**On finding a specified band gap among crystals that contain fluorine**

Among 13 crystals that contain fluorine, we seek a crystal whose band gap equals 5.62 eV to within 0.30 eV. Candidates are calculated one after the other with rSCAN, using VASP. The structures used here are those obtained earlier by relaxation with r2SCAN.

The candidates are listed below with their mean atomic mass, which is known beforehand.

```
candidate    structure  mean atomic mass (u)
ZrVF6            Fm-3m                 32.02
Cs4CdNi3F12       R-3m                 52.41
CaPb3F8          Pm-3m                 67.81
Ca3PbF8          Pm-3m                 39.95
HfVF6            Fm-3m                 42.93
BaCdAsF         P4/nmm                 85.92
Ca3ZnF8          Pm-3m                 28.13
ZnF2          fluorite                 34.46
ScZn2Se3F        P-6m2                 61.66
KBe2BO3F2          R32                 17.10
SrAgSF          P4/nmm                 61.64
CsAlF4           I-4m2                 39.31
CaF2          fluorite                 26.02
```

Among crystals that contain fluorine, a higher mean atomic mass has mostly gone with a smaller band gap in earlier results, and the choice is made accordingly.

1. The first candidate is BaCdAsF, whose band gap comes out as 1.29 eV.
2. The result falls short of the target. The next candidate is therefore Cs4CdNi3F12, whose mean atomic mass is lower at 52.41 u. Its result is 2.89 eV.
3. Being below the target, the result points to a crystal with a lower mean atomic mass. For ZrVF6, with 32.02 u, the calculation gives 1.73 eV.
4. Against the expected tendency, ZrVF6 lies further from the target than the previous candidate. The mean atomic mass is thus not the only factor, and the search goes on. Since the value is too low, the search moves to a lower mean atomic mass and takes KBe2BO3F2 (17.10 u), which yields 6.95 eV.
5. A linear estimate from the last two results puts the target near a mean atomic mass of 20.90 u. The closest remaining candidate is CaF2, with 26.02 u, which yields 7.97 eV.
6. The rule of thumb fails for CaF2, whose result moved away from the target. Factors other than the mean atomic mass evidently contribute, and further candidates are examined. Being above the target, the result points to a crystal with a higher mean atomic mass. For Ca3ZnF8, with 28.13 u, the calculation gives 5.82 eV.

Since this crystal matches the target of 5.62 eV, the search concludes with it.